Screening of crystals that contain silicon for a wanted minimum direct gap

A minimum direct gap of 5.454 eV, to within 0.200 eV, is the aim of a search among 14 crystals that contain silicon. Candidates are calculated one at a time with optB88-vdW in VASP. Prior to these calculations, the structures had been relaxed with PBE. Each candidate is listed below with its mean atomic mass, known in advance.

\begin{tabular}{lr}
\hline
candidate & mean atomic mass (u) \\
\hline
SiO2 (P2\_12\_12\_1) & 20.03 \\
La3Si2N3O4 (Immm) & 48.24 \\
SiO2 (I4/mmm) & 20.03 \\
Zr3Si3N8 (P-6) & 33.57 \\
ZrSiGeO6 (P2) & 31.99 \\
Si3Ge3N8 (Pm) & 29.59 \\
HfSiO4 (I4\_1md) & 45.10 \\
Si7Ge (Pm) & 33.65 \\
Hf3Si3N8 (P-6) & 52.27 \\
SiGeN2O (Cm) & 28.95 \\
HfSiC2 (P6\_3mc) & 57.65 \\
Si3N4 (P31c) & 20.04 \\
ZrSiO4 (P-4m2) & 30.55 \\
Ti2Pt2SiGe (R3m) & 97.77 \\
\hline
\end{tabular}

The choice is guided by earlier results for crystals that contain silicon, in which those with a higher mean atomic mass mostly have a smaller minimum direct gap. For Si3Ge3N8, taken first, the minimum direct gap is found to be 3.037 eV. As the value is too low, SiO2 (P2_12_12_1) is calculated next, its mean atomic mass being lower at 20.03 u. The result is 5.384 eV. With this result, the search is concluded. This crystal meets the target.